The question here is which biaxial strain in the (0001) plane gives Ga2O3 (R-3c) a static permittivity of 15.8, within 0.2. I calculated it with PBEsol in the unnamed code. I have -2.4, -1.2, 0, +1.2 and +2.4 % to choose from when setting up runs, and nothing in between.

I started at 0 %, which gives 15.0. Too low so far. With only one point the direction is unclear, so the second run is at +1.2 %, giving 15.8. This meets the target of 15.8 within the tolerance, and I stopped after two runs.